## Searching crystals of space group P4/mmm that contain fluorine for a target maximum atomic spin moment

Aim of this experiment: find, among 12 crystals of space group P4/mmm that contain fluorine, one with a maximum atomic spin moment of 3.81 μB (tolerance 0.08 μB). Method: PBE+U in VASP, one candidate after the other. The following table gives, for each candidate, the volume per atom as found in earlier calculations.

```
candidate,volume per atom (Å³)
K2CdFeF6,16.37
Cs2MgCoF6,15.49
Rb2ZnCoF6,14.69
K3Fe2CoF9,14.47
Cs2CaMnF6,18.10
RbKCo2F6,14.28
K3LiFe2F9,14.56
K4NiCuF8,15.83
K2MgCoF6,13.58
CsKMn2F6,16.18
Na2MgCoF6,12.73
Rb2MgCoF6,14.27
```

To guide the choice, we rely on a trend seen in earlier results for crystals of space group P4/mmm that contain fluorine: where the volume per atom is larger, the maximum atomic spin moment is mostly larger as well. The first calculation, for RbKCo2F6, gives 2.77 μB. Too low. The next candidate should have a larger volume per atom, so we take K4NiCuF8, whose volume per atom is 15.83 Å³. Result: 1.85 μB. K4NiCuF8 does not follow the rule of thumb: its result lies further from the target. This shows that the volume per atom is not all that matters. The search continues. Since we are below the target, we move to a larger volume per atom. Cs2CaMnF6, at 18.10 Å³, gives 4.67 μB. We are above the target and go to a smaller volume per atom: the calculation for K2CdFeF6, with a volume per atom of 16.37 Å³, yields 3.77 μB. The search ends with K2CdFeF6, whose value of 3.77 μB meets the target of 3.81 μB, after four runs.